I wanted the biaxial strain in the (100) plane at which Na4BrCl3 (I4/mmm) has a density of 2.37 g/cm³, to within 0.01 g/cm³. To find it, I ran PBE in VASP 6.6.1. The only settings available for runs are -0.75, 0, +0.75 and +1.5 %.

At 0 % the result is 2.40 g/cm³. The result so far is too high. Since stretching a crystal usually lowers its density, I moved to +1.5 %, which gives 2.34 g/cm³. By a straight line through the two latest results the target lies at about +0.75 %. At +0.75 %, the closest available, I get 2.37 g/cm³. That is close enough to 2.37 g/cm³, so I ended the search here.